## Finding the pressure at which Ba3Ti2SnO9 (P4/mmm) has the desired volume per atom

The aim is to find the pressure at which the volume per atom of Ba3Ti2SnO9 (P4/mmm) comes to 13.0 Å³, within 0.1 Å³. Calculations with MACE-MPA-0 in MACE are used for this. Runs may be made at 0, 4, 8 and 12 GPa. No other settings are possible.

The initial run at 0 GPa gives a value of 13.6 Å³. As pressure lowers the volume per atom, and the present result is too high, the setting 4 GPa lies on the appropriate side. Its run gives 13.3 Å³.

From a straight line through the last two points, about 8.0 GPa is expected to meet the target. The nearest setting is 8 GPa, and it gives 13.0 Å³. This is within the tolerance, and the search ends here.